Question: at which pressure does the shortest interatomic distance of Pt (fcc) reach 2.771 Å, within 0.001 Å? We answer this with PBEsol calculations in the unnamed plane-wave code. The list of possible settings is fixed: -2, -1, 0, 0.9, 2.1, 4.5, 9, 15, 22.5 and 30 GPa. Runs at other settings are not possible.

At 22.5 GPa, the first calculation gives 2.711 Å. The search stands at a value that is too low. It is known that pressure usually brings the atoms closer together. Following that, the next setting is 0.9 GPa. It gives 2.768 Å. From a linear estimate, the target lies at about -0.24 GPa. We pick 0 GPa, the nearest available setting, and get 2.771 Å. That is within the tolerance of the target. The search ends here.